**Sifting through crystals that contain indium in pursuit of a given band gap**

We look for a crystal with a band gap of 3.3 eV, within 0.1 eV, among 10 crystals that contain indium, calculating one candidate after another with HSE06 in the unnamed code. The structures used here come from an earlier relaxation with r2SCAN, a different method from the one used for the values. The table below gives the mean atomic mass, already known, for each of the candidates.

```
candidate	structure	mean atomic mass (u)
AlGa2In2P5	I-4m2	55.1
AlGa2InAs2N2	Cm	57.4
V5In	Cmmm	61.6
InCu2Au	P4/mmm	109.7
In2Ni3Ag	P6/mmm	85.6
ScInO3	R-3c	41.6
NbInO4	P2/c	45.3
YSc3InN5	R3m	40.9
AlIn3O6	R3	46.7
InCu3	P6_3/mmc	76.4
```

Earlier results for crystals that contain indium show that those with a higher mean atomic mass mostly have a smaller band gap, which helps to guide the choice.

The search opens with AlGa2In2P5, and the result is 2.2 eV. That is too low, so the next candidate should have a lower mean atomic mass: ScInO3, with 41.6 u. It gives 3.5 eV. Joining the last two results with a straight line gives a mean atomic mass of about 43.7 u for the target, and among the remaining crystals NbInO4 (45.3 u) lies nearest. Its result is 4.8 eV. The result for NbInO4 is further from the target than before, against the rule of thumb, which means the mean atomic mass does not tell the whole story. The search goes on regardless. To bring the value down, the next choice has a higher mean atomic mass: AlIn3O6, at 46.7 u, giving 3.4 eV. This crystal is the one the search set out to find.